Sought: one of 8 crystals of space group Pm with a density of 5.5 g/cm³, within 0.1 g/cm³. Candidates are calculated one at a time with r2SCAN+D3(BJ) in VASP 6.6.1.

For all candidates the mean atomic mass is known and listed below.

```
candidate      mean atomic mass (u)
CdHg3O4                       97.27
Hf2Sn2Se5S3                   90.45
Ge5Sn3                        89.91
Bi2Sb2TeSe2S3                104.32
WTeS                         114.50
VMo3Te2S6                     65.53
ReSeS                         99.08
Ti2Sn2Se3S5                   60.86
```

The choice is guided by earlier results for crystals of space group Pm: a higher mean atomic mass usually comes with a higher density.

For WTeS, the first candidate, the density is 8.5 g/cm³.

The value lies above the target, so Ge5Sn3 is chosen for its lower mean atomic mass, 89.91 u. It yields 5.5 g/cm³.

That is close enough to the target, and this crystal is the one looked for.